The question addressed here is at which strain along [001] under uniaxial stress the mean nearest-neighbour distance of CoNiSi2 (Pmm2) reaches 2.3172 Å, within 0.0020 Å. It is answered by PBEsol calculations in VASP. The available runs are restricted to -1.5, -1, -0.5 and 0 %, and no intermediate settings can be computed.

The initial run is made at 0 % and yields 2.3369 Å. The current value is too high. It is known that stretching a crystal usually moves its atoms apart. The search therefore moves to −0.5 %, which yields 2.3327 Å. The value moved towards the target but not far enough. Continuing in the same direction, the run at −1.5 % gives 2.3109 Å. A straight line through the last two runs reaches the target at about −1.21 %. The nearest available setting, −1 %, gives 2.3222 Å. Neither −1.5 % nor −1 % gives a result within the tolerance, although they are neighbouring settings and the target, 2.3172 Å, lies between their results. The closest result is 2.3222 Å, for −1 %. A linear estimate places the target at about −1.22 %.